Which pressure yields the wanted density in Zr4HfO10 (R-3m)

The goal is the pressure at which Zr4HfO10 (R-3m) has a density of 6.99 g/cm³, to within 0.01 g/cm³. Each run uses SevenNet-l3i5 in SevenNet 0.13.0. Runs are possible only at 0, 3, 6 and 9 GPa.

We start at 0 GPa and get 6.90 g/cm³.

Current value: too low. Because pressure raises the density, we move to 3 GPa. Result: 6.99 g/cm³. This is within the tolerance. The search ends.